This part of the data set asks at which pressure the maximum zone-centre phonon frequency without LO shift of TiWC (P3m1) reaches 698 cm⁻¹, within 2 cm⁻¹. The answer comes from calculations with PBEsol in VASP. Within this data set, results can only be looked up at 0, 2.5, 5 and 10 GPa.

The first run, at 0 GPa, gives 689 cm⁻¹. The search started at one end of the available settings. That first value is too low, so the remaining candidates all lie on one side, and 2.5 GPa comes next. Its result is 697 cm⁻¹. Since this falls within the tolerance, the search is complete.